For NbP (I4_1md), the biaxial strain in the (001) plane was sought at which the density equalled 6.567 g/cm³ to within 0.008 g/cm³. The density was calculated with PBEsol using VASP. Runs were possible only at the following settings: -0.5, 0, +0.5 and +1 %.

Starting at 0 %, the calculation gave a value of 6.621 g/cm³. The current value was too high, and because stretching a crystal usually lowers its density, the search turned to the side this implied. At +1 % the result was 6.544 g/cm³. A straight line through the last two results reached the target at about +0.70 %. The nearest available setting was +0.5 %, which gave 6.582 g/cm³. Between the neighbouring settings +0.5 % and +1 % the value passed the target of 6.567 g/cm³, yet both results remained outside the tolerance. Setting +0.5 % gave the closest value, 6.582 g/cm³, and a straight line through the two results reached the target near +0.70 %.